We look for a crystal with an effective hole mass of 1.0 mₑ, allowing 0.1 mₑ. There are 11 candidates, all crystals of space group Imm2. The calculations use PBEsol in VASP, one candidate at a time. The table below gives the band gap for each candidate. The values come from earlier calculations.

| candidate | band gap (eV) |
|---|---|
| Mg2Hg3Te5 | 0.33 |
| Al3B2As3P2 | 0.31 |
| Mg4Cd4TeSe3S4 | 1.19 |
| Zn5TeSe3S | 1.02 |
| AlGa4In2N7 | 0.81 |
| Ga2InAsP2 | 0.68 |
| SrSc2TiO6 | 2.76 |
| MgCd2Se3 | 1.11 |
| Mg5TeSe4 | 1.84 |
| MgCd4Te3Se2 | 0.77 |
| TaNbAl2O8 | 2.26 |

The rule for crystals of space group Imm2 is simple. A larger band gap mostly comes with a larger effective hole mass. So band gap guides the search.

The first candidate is MgCd4Te3Se2. Its effective hole mass comes out as 0.2 mₑ. The value is too low. A larger band gap should help, so we try Mg5TeSe4 (1.84 eV). It gives 0.6 mₑ. Below the target. The next candidate, TaNbAl2O8, has a larger band gap of 2.26 eV. It gives 1.8 mₑ. Result: no crystal found. The runs so far and the search rule place the band gap between 1.84 eV and 2.26 eV. No untried candidate lies in that range. The closest value came from Mg5TeSe4, with 0.6 mₑ.